This search concerns GeSn2Se6 (single layer): which biaxial strain in its plane brings its band gap to 0.666 eV, within 0.010 eV? Each run is a calculation with PBEsol in VASP. Runs may be made at 0, +1.5, +3 and +6 %. No other settings are possible.

A first run is made at +1.5 %. It gives 0.507 eV. Since the result lies below the target and the direction is not yet known, a second run is made at 0 %, giving 0.439 eV.

From a straight line through the last two points, about +5.0 % is expected to meet the target. The nearest setting is +6 %, and it gives 0.668 eV. The target is reached at +6 %, where the value is 0.668 eV.

The table below records each run in the order performed.

| strain (%) | band gap (eV) |
|---|---|
| 1.5 | 0.507 |
| 0 | 0.439 |
| 6 | 0.668 |